Which of these 11 crystals that contain selenium reaches a formation energy of -0.193 eV/atom, to within 0.010 eV/atom? Candidates were calculated one by one, PBEsol in VASP 6.6.1. The mean atomic mass of each candidate is already known:

<table>
<tr><th>candidate</th><th>structure</th><th>mean atomic mass (u)</th></tr>
<tr><td>GaSbSe3</td><td>Cc</td><td>85.68</td></tr>
<tr><td>In2HgSe4</td><td>Aem2</td><td>106.59</td></tr>
<tr><td>BeCd5Se6</td><td>P-3m1</td><td>87.07</td></tr>
<tr><td>Li2HgSiTeSe3</td><td>Cc</td><td>75.88</td></tr>
<tr><td>Cs2YAsSe</td><td>P-6m2</td><td>101.72</td></tr>
<tr><td>ZnCdHgSe3</td><td>C222</td><td>102.55</td></tr>
<tr><td>Zn2BeSe2S</td><td>P3m1</td><td>54.96</td></tr>
<tr><td>Mg3Hg5SeS7</td><td>P3m1</td><td>86.20</td></tr>
<tr><td>Bi3Se2S</td><td>P-3m1</td><td>136.16</td></tr>
<tr><td>Cd3SeS2</td><td>P31m</td><td>80.05</td></tr>
<tr><td>Y2Mn2Se7</td><td>Fd-3m</td><td>76.41</td></tr>
</table>

For crystals that contain selenium, previous results show a trend: higher mean atomic mass, mostly higher formation energy. The choice of candidates follows it.

1. The calculated formation energy of Cd3SeS2, the first candidate, is -0.596 eV/atom.
2. Since the value is too low, a higher mean atomic mass is needed. In2HgSe4, with 106.59 u, gives -0.423 eV/atom.
3. Below target, so the next candidate has a higher mean atomic mass: Bi3Se2S at 136.16 u. It gives -0.198 eV/atom.

That is close enough to -0.193 eV/atom to be within the tolerance, so this crystal is the one sought.